**Ionisation energy across single layers: search for a target value**

The goal is an ionisation energy of 6.861 eV, with a tolerance of 0.030 eV. We go through 8 single layers one at a time and calculate the ionisation energy with rev-vdW-DF2 in VASP. Before these calculations, we relax all crystal structures with r2SCAN. The following table lists the band gap for each candidate, taken from earlier calculations.

```
candidate   band gap (eV)
Hf2TeSeS2             0.5
Mg2Br3Cl              3.5
HfSeS                 0.9
GeBiSbSe4             0.6
Hf4TeSe3S4            0.6
GeBiSbS4              0.6
GeBiSbTe4             0.8
Hf4Te3SeS4            0.2
```

The choice follows a trend in earlier results for single layers: where the band gap is larger, the ionisation energy is mostly higher as well. The first candidate is GeBiSbTe4, with an ionisation energy of 5.210 eV. To bring the result up toward the target, we choose a larger band gap: Mg2Br3Cl with 3.5 eV, giving 6.844 eV. This meets the target of 6.861 eV, and the search stops after two runs.